**The strain along [100] under uniaxial stress at which BaSrTi2O6 (P4/mmm) reaches a given mean nearest-neighbour distance**

We seek the strain along [100] under uniaxial stress at which BaSrTi2O6 (P4/mmm) has a mean nearest-neighbour distance of 2.1387 Å, to within 0.0004 Å, and determine it with r2SCAN calculations in the unnamed code. Calculations are available only at the following settings: -2.4, -1.2, 0, +1.2 and +2.4 %.

The search starts at 0 %, where the calculation gives 2.1368 Å. It helps here to recall that stretching a crystal usually moves its atoms apart. The value obtained so far is too low, so the next run uses +2.4 %, on the side this indicates, and yields 2.1388 Å. The result meets the target of 2.1387 Å within the tolerance, which ends the search after two runs.